The question here is at which pressure the minimum direct gap of Al2Ga3BN6 (Cm) reaches 4.60 eV, within 0.01 eV. We answer it with HSE06@PBE calculations in GPAW. The crystal structures were relaxed beforehand with PBEsol. Runs can be done at 0, 2, 4 and 6 GPa, but not at any setting in between or beyond.

The first run, at 0 GPa, gives 4.38 eV.
Starting at one end of the range gave a value below what we want. From here the search can only go one way, so we try 4 GPa. The result is 4.53 eV.
Drawing a straight line through the last two points puts the target near 5.9 GPa, so we run at 6 GPa, the closest setting available, and get 4.60 eV.
This lies within the tolerance, and we stop here after three runs.